At which strain along [010] under uniaxial stress does the transverse strain of TiSiO4 (P2) reach -0.119 %, within 0.020 %? Calculations with SevenNet-l3i5+D3(BJ) in SevenNet 0.13.0 answer this. The accessible settings are limited to -1.6, -0.8, +0.8 and +1.6 %.

The search begins at +1.6 %, giving -0.230 %. With the value too low and given that a crystal that is stretched in one direction usually shrinks across it, the next run uses -0.8 %. It gives 0.054 %. A straight line through the last two runs reaches the target at about +0.66 %. The nearest available setting, +0.8 %, gives -0.132 %. The result is within the tolerance, so the search stops here, after three runs.